**Crystals of space group P-3m1: screening by formation energy**

Among 10 crystals of space group P-3m1, one with a formation energy of -0.972 eV/atom within 0.040 eV/atom is sought. PBEsol calculations in Quantum ESPRESSO treat one candidate at a time.

Earlier calculations give the volume per atom of each candidate, listed below.

```
candidate   volume per atom (Å³)
Al3Pd2                      15.8
Hg3Te2Se                    25.7
SrZn2P2                     19.8
MgPb2Se3                    25.7
BaAg2S2                     22.9
Ta3Nb3C2N4                  10.7
Ba3Zn2Cd                    33.2
Mg2SiO4                     10.5
SiGe2                       21.8
Au3PdSn4                    21.6
```

The candidates are crystals of space group P-3m1. Earlier results for crystals of space group P-3m1 indicate that a larger volume per atom mostly comes with a higher formation energy, and this guides which candidate is tried.

The first candidate is Hg3Te2Se, with a formation energy of -0.064 eV/atom. This is too high, so a crystal with a smaller volume per atom is next: Al3Pd2, with 15.8 Å³. It gives -0.786 eV/atom. The last two results, joined by a straight line, point to a volume per atom of about 13.2 Å³. Of the remaining crystals, Ta3Nb3C2N4 (10.7 Å³) is nearest, with -0.964 eV/atom. This matches the target of -0.972 eV/atom within the tolerance, so the crystal is the one looked for.